Among 10 crystals of 5 elements, we look for one with a mean nearest-neighbour distance of 2.081 Å ± 0.010 Å. Candidates are calculated one by one with SevenNet-l3i5 in SevenNet.

Known beforehand is the mean atomic mass of every candidate:

| candidate | mean atomic mass (u) |
|---|---|
| NaSrCO3F (P-6m2) | 27.09 |
| Ba2Ca2TiRuO8 (Amm2) | 45.12 |
| BaSrTiSnO6 (Pmm2) | 48.75 |
| Sr2Ti2Bi2OF2 (I4/mmm) | 82.55 |
| RbHf2AlS5O (Amm2) | 64.57 |
| ZrTiSnPbO6 (Pmm2) | 56.10 |
| LaYScAlO6 (R3) | 39.57 |
| Cr2FeCoMo2B4 (P2/m) | 45.39 |
| BaCaZrHfO6 (Pmmm) | 54.31 |
| KNaTaNbO6 (R3) | 43.19 |

Earlier results for crystals of 5 elements show that those with a higher mean atomic mass mostly have a larger mean nearest-neighbour distance. This guides the choice.

The search starts with Sr2Ti2Bi2OF2, which gives 2.456 Å. Too high, so next a crystal with a lower mean atomic mass: BaSrTiSnO6, at 48.75 u. It gives 2.134 Å. The last two results give a linear estimate of about 43.19 u for the mean atomic mass. Among the rest, KNaTaNbO6 (43.19 u) is nearest. It gives 2.088 Å. That is the crystal we were looking for, found after three runs.